For C (diamond), the strain along [001] under uniaxial stress is sought that brings the minimum direct gap to 7.162 eV, within 0.030 eV, using G0W0@PBE calculations in VASP. The crystal structures were relaxed beforehand with PBEsol. The accessible settings are limited to -3, -2, -1 and 0 %.

Starting at -3 %, the value is 6.807 eV. Since the first run sat at the edge of the available settings and fell short of the target, the search can move in one direction only. -2 % comes next and yields 6.991 eV. A straight line through the last two runs reaches the target at about -1.1 %. The nearest available setting, -1 %, gives 7.179 eV. This matches the target within the tolerance. The search ends here, after three runs.

For reference, the full set of runs follows in chronological order.

| strain (%) | minimum direct gap (eV) |
|---|---|
| -3 | 6.807 |
| -2 | 6.991 |
| -1 | 7.179 |